**Which of the crystals of space group I4/mmm has the wanted Young's modulus**

We look among 10 crystals of space group I4/mmm for one whose Young's modulus is 224.95 GPa, to within 10.00 GPa. Each candidate is calculated separately with PET-OMat-S in UPET 0.3.1. Known mean nearest-neighbour distances of the candidates, from earlier calculations:

| candidate | mean nearest-neighbour distance (Å) |
|---|---|
| Nb4CrN5 | 2.150 |
| Zr2Nb3N5 | 2.226 |
| Na5BrCl4 | 2.834 |
| Fe2PdPt5 | 2.758 |
| LaMnBiAs | 2.894 |
| YGa2Ni2C | 2.198 |
| Cs5Cd2As3 | 3.420 |
| ZrCo2Si2 | 2.374 |
| K5Cd2As3 | 3.216 |
| MnFe2Pt5 | 2.737 |

In earlier results for crystals of space group I4/mmm, mean nearest-neighbour distance and Young's modulus mostly move in opposite directions: a larger mean nearest-neighbour distance, a lower Young's modulus. That tells us where to look. The first crystal calculated is Fe2PdPt5. Result: 209.56 GPa. Too low. So next a crystal with a smaller mean nearest-neighbour distance: MnFe2Pt5, whose mean nearest-neighbour distance is 2.737 Å. It gives 211.42 GPa. Too low, so we go to a smaller mean nearest-neighbour distance: ZrCo2Si2 (2.374 Å), which gives 249.30 GPa. So this is where the search stops. Going by the results so far and the rule we used to pick candidates, the crystal we want should have a mean nearest-neighbour distance between 2.374 Å and 2.737 Å. None of the untried candidates falls in that range. The closest we got was MnFe2Pt5's, at 211.42 GPa.